Objective: find the strain along [010] under uniaxial stress at which the volume per atom of Mg3ZnCd2Se3S3 (Cm) reaches 24.379 Å³ within 0.020 Å³. Each run is a PET-MAD-S 1.6 calculation in UPET. Runs are available only at the following settings: -3, -1.5, 0, +1.5 and +3 %.

Starting at +3 %, the result is 24.855 Å³. As stretching a crystal usually gives it more volume, a value that is too high indicates on which side to continue. The next run uses 0 % and yields 24.645 Å³. A straight line through the last two runs reaches the target at about -3.8 %. The nearest available setting is -3 %, which gives 24.369 Å³. The search is terminated: the tolerance is satisfied after three runs.